Calculations with PBEsol in GPAW serve to locate the biaxial strain in the (110) plane at which SiGe2 (I-4m2) reaches a density of 4.32 g/cm³, within 0.01 g/cm³. Runs are possible at -2, -1, 0, +1 and +2 % only, so the answer has to be one of these settings.

With the setting at 0 %, the first result is 4.37 g/cm³. It is known that stretching a crystal usually lowers its density. With the current value too high, this points to +2 %, and the result there is 4.27 g/cm³. According to a straight line through the two latest runs, the target should be met near +1.0 %. The nearest setting, +1 %, gives 4.32 g/cm³. This is within the tolerance, and the search ends after three runs.

The table that follows gives every run in the sequence in which it was carried out.

```
strain (%)  density (g/cm³)
0                      4.37
2                      4.27
1                      4.32
```